### Crystals that contain antimony: locating a target effective electron mass

Among 12 crystals that contain antimony, the one sought has an effective electron mass of 0.53 mₑ, allowing 0.01 mₑ. Its effective electron mass is obtained candidate by candidate with LDA in CP2K. All structures were first relaxed with PBE+D3(BJ).

Earlier calculations give the band gap of each candidate, as listed below.

| candidate | structure | band gap (eV) |
|---|---|---|
| Bi2Sb2Te3S3 | Cm | 0.375 |
| SbPN2Cl4 | Cm | 2.251 |
| Sb2Te3 | Pnma | 0.296 |
| Sb2SeS2 | Pnma | 0.832 |
| AgSbH4O4 | P2/m | 0.642 |
| SbAs7S12 | Pm | 0.765 |
| BiSbTe2S | R3m | 0.533 |
| SbSI | Pnma | 1.425 |
| Sb2S3 | Pnma | 1.074 |
| Sb7AsS12 | Pm | 0.962 |
| Sb8SeS11 | Pm | 0.976 |
| SbAsS3 | Pmn2_1 | 0.931 |

Within crystals that contain antimony, earlier results link a larger band gap to a larger effective electron mass in most cases, which guides the choice of candidates.

The search opens with Sb8SeS11, whose effective electron mass comes out as 0.45 mₑ. With the result too low, Sb2S3 is chosen for its larger band gap of 1.074 eV. It returns 0.53 mₑ. The search ends here, since this crystal meets the target of 0.53 mₑ.